For Pt3Sb (I4/mmm), we look for the shear strain between [100] and [001] that gives a mean nearest-neighbour distance of 2.771 Å, accepting a deviation of 0.001 Å. The runs are done with SIESTA 5.4.2 at the PBEsol level. Keep in mind that calculations are possible at 0, +0.75, +1.5 and +2.25 % and at no other settings.

At +0.75 %, the first calculation gives 2.778 Å. Too high. To learn the direction, we make a second run at 0 %, which yields 2.784 Å. A straight line through the two latest points gives about +1.63 %. We run the nearest available setting, +1.5 %, and get 2.771 Å. At +1.5 %, with 2.771 Å, the target of 2.771 Å is met after three runs.